We're looking among 10 single layers for one with an electron affinity of 3.80 eV, give or take 0.06 eV. Each candidate is calculated with PBE in ABINIT 10.8.3, one after the other. The structures weren't relaxed again. They had been relaxed with PBEsol before. Earlier calculations give us the band gap for each candidate. They are collected here:

| candidate | band gap (eV) |
|---|---|
| AlBAs2 | 1.4 |
| ZnSnBr6 | 2.1 |
| Sb2Te3 | 0.8 |
| In2Te3 | 0.7 |
| ZnSnI4Br2 | 1.2 |
| ZnSnI6 | 0.9 |
| BiSbI6 | 2.3 |
| ZnCdCl4 | 4.2 |
| WMoTe4 | 1.2 |
| AlP | 2.4 |

So for single layers, the earlier results suggest a rule: when the band gap is larger, the electron affinity is mostly smaller. We use that to pick candidates.

We start with ZnSnBr6, and its electron affinity comes out at 4.94 eV. The value is above the target, so we move to ZnCdCl4, with its larger band gap of 4.2 eV. It gives 3.58 eV. Too low. We go to a smaller band gap and take AlP, whose band gap is 2.4 eV. That gives 2.99 eV. The rule of thumb doesn't hold for AlP: the result got further from the target, so other things matter besides the band gap. Since that's too low, we look for a smaller band gap. For BiSbI6 the band gap is 2.3 eV, and the result is 3.83 eV. So the answer is BiSbI6, with 3.83 eV. It took four runs to get there.